**Selecting crystals of space group P4/mmm that contain hydrogen by their lattice parameter a**

We looked for a lattice parameter a of 3.9613 Å, within 0.0500 Å, among 12 crystals of space group P4/mmm that contain hydrogen. One candidate at a time was calculated with PET-OMat-S+D3(BJ) in UPET.

The candidates and their known mean atomic mass are listed below.

| candidate | mean atomic mass (u) |
|---|---|
| RbKH2 | 32 |
| Na5PH2 | 18 |
| Rb3HI2 | 85 |
| Cs3HI2 | 109 |
| K4NiPtH4 | 41 |
| Li5PH2 | 8 |
| Rb5PH2 | 58 |
| SrCaH4 | 22 |
| K2SrH2Br2 | 47 |
| K3HI2 | 62 |
| Na3HI2 | 54 |
| K5PH2 | 29 |

The search is guided by a trend seen in earlier results for crystals of space group P4/mmm that contain hydrogen. In these, a higher mean atomic mass is mostly accompanied by a larger lattice parameter a. For the first candidate, Na3HI2, the lattice parameter a came out as 4.2720 Å. Since the value was above the target, we chose a crystal with a lower mean atomic mass. The choice was K4NiPtH4, at 41 u, which gave 4.0071 Å. It is therefore the crystal that was looked for. The search required two runs.